Identification among point defects in crystals that contain oxygen of a crystal with a given substitution energy

The aim is to identify, among 13 point defects in crystals that contain oxygen, one whose substitution energy equals -1.9 eV within 0.3 eV. Each candidate is calculated separately in UPET using PET-OMat-S.

The table below shows the change in volume per atom of each candidate, as obtained in earlier calculations.

```
candidate  crystal structure                      defect  change in volume (%)
MgZnCd2O4               P3m1  In-doped, cell of 32 atoms                 0.082
Sr2ZrHfO6               I4/m  La-doped, cell of 40 atoms                -0.136
ZrHfGe2O8                I-4  Ga-doped, cell of 24 atoms                 1.008
SrCu2O3                 Cmmm  Li-doped, cell of 36 atoms                -0.570
HfTiO4                Pmn2_1  Sb-doped, cell of 24 atoms                 1.690
ZnAlGaO4                Imma  In-doped, cell of 28 atoms                 3.736
Zn3CdO4                   Pm  Mg-doped, cell of 32 atoms                -0.064
PaSO            half-Heusler   N-doped, cell of 24 atoms                -0.619
BPO4                     I-4  Cd-doped, cell of 30 atoms                15.720
Li2PNO2               Cmc2_1  Ge-doped, cell of 36 atoms                 3.674
Si3GeO8                 P2/m   B-doped, cell of 48 atoms                 1.180
Sr3SnO                 Pm-3m  Bi-doped, cell of 35 atoms                 0.209
MgZn3O4                 P3m1  Cd-doped, cell of 32 atoms                 2.171
```

Among point defects in crystals that contain oxygen, earlier results indicate that a larger change in volume per atom mostly goes with a higher substitution energy. The choice of candidates follows this trend.

1. The first candidate is N-doped PaSO, whose substitution energy comes out as -3.4 eV.
2. This lies below the target. With its larger change in volume per atom of 1.690 %, Sb-doped HfTiO4 is calculated next and gives 6.2 eV.
3. A straight line through the last two results puts the target at a change in volume per atom of about -0.258 %. Among the remaining candidates, La-doped Sr2ZrHfO6 comes nearest, with -0.136 %, and it gives -0.6 eV.
4. A linear estimate from the two most recent results places the target near a change in volume per atom of -0.485 %. The closest remaining candidate is Li-doped SrCu2O3 (-0.570 %), which yields -2.0 eV.

The deviation from the target is within the tolerance, which identifies this crystal as the one sought.